A search among crystals that contain zinc for a given formation energy

The search covers 15 crystals that contain zinc, with a target formation energy of −1.62 eV/atom and a tolerance of 0.08 eV/atom. The formation energy of one candidate at a time is calculated with MACE-MPA-0 in MACE. Earlier calculations give the following values of volume per atom for the candidates.

| candidate | structure | volume per atom (Å³) |
|---|---|---|
| Zn3CdSi2Ge2O12 | P1 | 9.4 |
| Zn2BeHgTe4 | Pm | 29.6 |
| CaLiZn2 | F-43m | 18.9 |
| ZnBeTe2 | P3m1 | 26.3 |
| MgZnO2 | Amm2 | 9.9 |
| Zn5TeSe4 | I-4m2 | 24.9 |
| Zn2GePbO6 | R3 | 11.4 |
| Sc2ZnO4 | spinel | 12.2 |
| Mg9ZnCd2O12 | C2/m | 10.4 |
| ZnAg2SnO4 | P-3m1 | 14.5 |
| ZnSnPb2Te4 | P2/m | 31.7 |
| ZnO | zinc blende | 12.4 |
| ZnS | zinc blende | 20.2 |
| Sc6ZnInC2 | P4/mmm | 18.3 |
| ZnCu2GeSe2S2 | C2 | 20.8 |

Earlier results for crystals that contain zinc show that a larger volume per atom mostly comes with a higher formation energy. This trend guides the choice of candidates.

First, MgZnO2 is calculated. Its formation energy is −2.14 eV/atom.

The value lies below the target, so ZnAg2SnO4, whose volume per atom is larger at 14.5 Å³, is calculated next. It gives −0.88 eV/atom.

Linear estimation from the last two results places the target near a volume per atom of 11.8 Å³. The closest remaining candidate is Sc2ZnO4, at 12.2 Å³, which gives −3.06 eV/atom.

Drawing a straight line through the two latest results gives a volume per atom of roughly 13.7 Å³. Among the candidates left, ZnO (12.4 Å³) is closest and gives −1.57 eV/atom.

The search ends here, since this crystal meets the target within the tolerance.